Minimum optical phonon frequency of crystals of the WC type: search for a set value

Target: a minimum optical phonon frequency of 384 cm⁻¹ within 20 cm⁻¹. Candidates: 11 crystals of the WC type. Calculations: PBE, SIESTA 5.4.2, one at a time.

Earlier calculations give the following values of mean nearest-neighbour distance for the candidates.

| candidate | mean nearest-neighbour distance (Å) |
|---|---|
| MoC | 2.1991 |
| TiCu | 2.7028 |
| CrN | 2.0210 |
| CuRh | 2.6588 |
| IrRu | 2.6949 |
| MoN | 2.1902 |
| NbCu | 2.7642 |
| ZrHf | 3.1673 |
| MoP | 2.4663 |
| WN | 2.2069 |
| NbC | 2.2785 |

Trend for crystals of the WC type from earlier results: larger mean nearest-neighbour distance, mostly lower minimum optical phonon frequency. The candidates are chosen accordingly.

Run 1, WN: 452 cm⁻¹.

Too high, so a crystal with a larger mean nearest-neighbour distance is next: NbC, with mean nearest-neighbour distance 2.2785 Å. It gives 477 cm⁻¹.

Result for NbC: further from the target, against expectation from mean nearest-neighbour distance. The search continues nonetheless. Since the last result is too high, the next candidate has a larger mean nearest-neighbour distance: MoP, at 2.4663 Å, giving 397 cm⁻¹.

The result matches the target 384 cm⁻¹, so this is the crystal looked for. The search stops after three runs.